Target: uniaxial stress of CdCl2 (R-3m) equal to 0.807 GPa ± 0.090 GPa, varying the strain along [11-20] under uniaxial stress. Method: PET-OMat-S+D3(BJ), run in UPET 0.3.1. Runs can be performed at -2, -1, +1 and +2 %, and at no other setting.

Run 1: at -1 %, result -0.433 GPa.

It is known that more stretching needs more tensile stress. With the present value too low, the next run uses +1 % and gives 0.419 GPa.

The linear estimate based on the last two runs is +1.9 %. At +2 %, the nearest setting available, the result is 0.804 GPa.

The result lies within the tolerance, so the search ends here.